A target formation energy among crystals of four elements

Goal: a formation energy of -1.639 eV/atom, within 0.070 eV/atom, among 13 crystals of four elements. Method: PBE in VASP 6.6.1, applied to one candidate after another. We already know the mean atomic mass of every candidate. It is listed below:

```
candidate,structure,mean atomic mass (u)
V2Al3Cu2Ge5,Cmcm,56
Nb2VMn8Al,P3m1,59
Cd3CoCu3Ag,P4mm,87
SrScCuS3,Cmcm,49
TaWSi2C4,P3m1,59
TiMn2SnO6,R3,37
Mn6Zn2CN,P4/mmm,49
Ti4TaAlGa4,C2/m,68
ZrHfTiSe6,P3m1,88
YScGa2N4,R3m,41
Li2InFeO4,I-4m2,31
InCoAu2Sn,P3m1,137
ScAlInN3,I4mm,38
```

Earlier results for crystals of four elements show a trend. Those with a higher mean atomic mass mostly have a higher formation energy. We use this to guide the choice.

The first candidate is Mn6Zn2CN. Its formation energy comes out as -0.137 eV/atom. We are above the target. We pick a crystal with a lower mean atomic mass. That is Li2InFeO4, with 31 u, and it gives -1.619 eV/atom. The target was -1.639 eV/atom. This crystal meets it, so the search stops here.